Tuning the mean nearest-neighbour distance of ZrSnTe4 (single layer) by biaxial strain in its plane

For ZrSnTe4 (single layer), the biaxial strain in its plane is sought that gives a mean nearest-neighbour distance of 2.931 Å, with a tolerance of 0.001 Å. All runs use PET-OMat-S in UPET 0.3.1. Only the settings -0.8, 0, +0.8 and +1.6 % are available for the calculations.

An initial run at 0 % returns 2.926 Å. At this stage the result is too low, and stretching a crystal usually moves its atoms apart. Setting +1.6 % is therefore run next. It gives 2.936 Å. On a linear estimate the target lies at about +0.80 %. Of the settings available, +0.8 % is nearest. It gives 2.931 Å. The result agrees with the target of 2.931 Å to within the tolerance, so the search is complete after three runs.